At which biaxial strain in the (0001) plane does the strain normal to the plane of Ga2CdSnO6 (P-3m1) reach 3.612 %, within 0.500 %? We answer this with calculations using CHGNet 0.3.0+D3(BJ) in the chgnet package. Only a fixed set of settings is available. These are -2, -1, +1 and +2 %.

At -1 %, the first run gives 1.587 %.

Our value is too low. It is known that a crystal that is stretched in a plane usually gets thinner across it. This points to -2 % as the next setting. With -2 %, the value is 3.349 %.

The result agrees with 3.612 % within the tolerance. The search ends after two runs.